In this example we had 9 crystals of three elements and wanted to find one with a longitudinal speed of sound of 5.493 km/s, within 0.100 km/s. We calculated the longitudinal speed of sound with PBEsol+U in VASP, one candidate at a time.

Before starting, we collected the mean nearest-neighbour distance of every candidate from earlier calculations, as shown in the following table.

| candidate | mean nearest-neighbour distance (Å) |
|---|---|
| PbTiO3 (cubic perovskite) | 2.137 |
| FeSbI (Pmn2_1) | 2.537 |
| ScNiBi (half-Heusler) | 2.650 |
| CuAgSe (Cmcm) | 2.419 |
| FePI (Pmn2_1) | 2.358 |
| Zn2TeSe (P3m1) | 2.465 |
| FeAsI (Pmn2_1) | 2.427 |
| TiSiO4 (I-4m2) | 1.805 |
| HgZnTe2 (P-4m2) | 2.679 |

Among crystals of three elements, a larger mean nearest-neighbour distance had mostly gone together with a lower longitudinal speed of sound in earlier results. This pattern helped us decide which candidate to try.

The first candidate was TiSiO4, and its longitudinal speed of sound came out as 9.383 km/s. The last value was too high, so we looked for a larger mean nearest-neighbour distance. With 2.358 Å, FePI fit, and it gave 5.321 km/s. The last value was too low, so we looked for a smaller mean nearest-neighbour distance. With 2.137 Å, PbTiO3 fit, and it gave 6.233 km/s. At this point the search stopped without a match. Based on the results so far and the rule that guided the search, the crystal we wanted should have had a mean nearest-neighbour distance between 2.137 Å and 2.358 Å, but none of the untried candidates fell in that range. The closest result came from FePI, with 5.321 km/s.